Task: among 13 crystals of three elements, find one with a mean nearest-neighbour distance of 2.24 Å to within 0.04 Å. Candidates are calculated one after another with PBE in CP2K. The candidates with their known mean atomic mass:

| candidate | structure | mean atomic mass (u) |
|---|---|---|
| CaOsS3 | I4/mcm | 65.3 |
| VWN2 | P-3m1 | 65.7 |
| Sc2AlN3 | P-3m1 | 26.5 |
| CaWO4 | I4_1/a | 48.0 |
| HfTiN2 | P-3m1 | 63.6 |
| Cu7AgO4 | P2/m | 51.4 |
| Sc3NbN4 | Pm-3m | 35.5 |
| In3AsP2 | C222 | 80.2 |
| Ca2AsI | R-3m | 70.5 |
| Zr6Sn2B | P-62m | 88.4 |
| GaInSb2 | R3m | 107.0 |
| NbCo2Cu | P4/mmm | 68.6 |
| NbWGe4 | P4/mmm | 94.5 |

The choice is guided by earlier results for crystals of three elements, where a higher mean atomic mass mostly came with a larger mean nearest-neighbour distance.

1. First candidate: NbWGe4, with a mean nearest-neighbour distance of 2.74 Å.
2. Too high, so we chose HfTiN2, with a lower mean atomic mass of 63.6 u. It gives 2.22 Å.

So this crystal is the one the search was after. Done after two runs.